Using GPAW 26.7.0 with PBEsol, we determine the thickness of a film with (100) faces at which the minimum direct gap of CsClO3 (Pmn2_1) comes to 5.212 eV, allowing a tolerance of 0.009 eV. Prior to these calculations, the structures were relaxed with PBE. Runs are limited to 6.6, 9.8, 13.1 and 16.4 Å, and no intermediate settings are available.

At 9.8 Å, the starting point, the result is 5.268 eV.
Because this is above the target and one run cannot show the trend, a second run at 6.6 Å is needed. It yields 5.399 eV.
The last step went the wrong way, so the next run is at 16.4 Å, on the other side. It gives 5.217 eV.
This agrees with the target of 5.212 eV within the tolerance, and the search ends after three runs.

For reference, every run discussed so far is summarised below, in the order in which it was made.

```json
[
  {"thickness (Å)": 9.8, "minimum direct gap (eV)": 5.268},
  {"thickness (Å)": 6.6, "minimum direct gap (eV)": 5.399},
  {"thickness (Å)": 16.4, "minimum direct gap (eV)": 5.217}
]
```